### Adjustment of the lattice parameter c of Si3Ge (P2_1/m) by pressure

The following runs, performed with PBE in GPAW, seek the pressure that brings the lattice parameter c of Si3Ge (P2_1/m) to 6.72 Å, with a tolerance of 0.01 Å. Calculations are available only at the following settings: 0, 1.5, 3 and 4.5 GPa.

The initial setting is 0 GPa, and the corresponding result is 6.76 Å.

So far the result is too high. It is known that pressure usually shortens the lattice parameters. The search therefore moves to 3 GPa, which yields 6.68 Å.

A straight line through the last two runs reaches the target at about 1.5 GPa. The nearest available setting is 1.5 GPa, which gives 6.72 Å.

The deviation from the target is within the tolerance, and the search stops here.